Which share of As replaced by P gives Al4SbAs3 (Amm2) a lattice parameter c of 11.4096 Å, to within 0.0200 Å? PBE runs in SIESTA 5.4.2 settle this. Runs are possible only at the following settings: 0, 33.3, 66.7 and 100 %.

At 33.3 % the first run gives 11.6534 Å. The result exceeds the target. A second run, at 100 %, shows the direction and gives 11.4198 Å. The result is close enough to 11.4096 Å, and the search is complete after two runs.